For InP (zinc blende), the aim is a mean nearest-neighbour distance of 2.41 Å, within 0.01 Å, and the share of In replaced by Al needed for it is sought through calculations with MACE-MPA-0 in MACE 0.3.16. Runs could be performed at 0, 25, 50, 75 and 100 % and at no other settings.

A first calculation at 0 % gives 2.59 Å. With the first run placed at the extreme end of the range and its result too high, the search could only move in one direction. 25 % was therefore tried next, giving 2.48 Å. Drawing a straight line through the last two results puts the target near 41 %, so the next run is at 50 %, the closest setting available. It gives 2.44 Å. By a linear estimate from the last two runs, the target lies at about 69 %. At 75 %, the nearest setting available, the value is 2.41 Å. Since this is within the tolerance of the target value, the search was complete after four runs.